Selecting a crystal from films that contain indium by its ionisation energy

Which of 16 films that contain indium has an ionisation energy of 5.711 eV, within 0.060 eV? I calculate the ionisation energy with PBEsol in VASP 6.6.1, one candidate at a time. Earlier calculations provide the band gap for all candidates, as follows.

```json
[
  {"candidate": "TaInO4(010)", "crystal structure": "P2/c", "film": "5.8 Å", "band gap (eV)": 2.84},
  {"candidate": "Al2GaIn2P5(11-20)", "crystal structure": "R3m", "film": "8.0 Å", "band gap (eV)": 1.27},
  {"candidate": "Al2GaInP4(11-20)", "crystal structure": "P3m1", "film": "5.9 Å", "band gap (eV)": 1.11},
  {"candidate": "Sc2InN3(100)", "crystal structure": "C2/m", "film": "13.6 Å", "band gap (eV)": 0.72},
  {"candidate": "Ga3In2As5(100)", "crystal structure": "C2", "film": "13.8 Å", "band gap (eV)": 0.83},
  {"candidate": "AlGaIn2P4(010)", "crystal structure": "Cm", "film": "4.0 Å", "band gap (eV)": 1.93},
  {"candidate": "In2PN(110)", "crystal structure": "Pmc2_1", "film": "13.3 Å", "band gap (eV)": 0.49},
  {"candidate": "In3As2P(100)", "crystal structure": "Imm2", "film": "6.4 Å", "band gap (eV)": 0.42},
  {"candidate": "GaInP2(11-20)", "crystal structure": "P3m1", "film": "8.0 Å", "band gap (eV)": 1.62},
  {"candidate": "Al2InP3(100)", "crystal structure": "Imm2", "film": "4.0 Å", "band gap (eV)": 2.05},
  {"candidate": "AlInCu2O4(11-20)", "crystal structure": "R-3m", "film": "7.7 Å", "band gap (eV)": 0.30},
  {"candidate": "GaIn2P3(100)", "crystal structure": "I-4m2", "film": "4.0 Å", "band gap (eV)": 1.47},
  {"candidate": "LiInTe2(11-20)", "crystal structure": "P3m1", "film": "4.5 Å", "band gap (eV)": 2.14},
  {"candidate": "Ga2InN3(100)", "crystal structure": "Cmc2_1", "film": "14.9 Å", "band gap (eV)": 1.17},
  {"candidate": "AlGa3In2As6(10-10)", "crystal structure": "P31m", "film": "6.1 Å", "band gap (eV)": 0.76},
  {"candidate": "InAgS2(110)", "crystal structure": "I-42d", "film": "6.2 Å", "band gap (eV)": 1.51}
]
```

I choose the next candidate using a trend seen earlier for films that contain indium: where the band gap is larger, the ionisation energy is mostly higher as well.

First I calculate AlGa3In2As6(10-10) and get 5.198 eV.

The result is below the target. Next is Ga2InN3(100), with a larger band gap of 1.17 eV, which gives 6.112 eV.

A straight line through the last two results puts the target at a band gap of about 0.99 eV. Of the candidates left, Al2GaInP4(11-20) comes nearest, with 1.11 eV, and it gives 5.663 eV.

This is the crystal I was looking for, so the search ends here.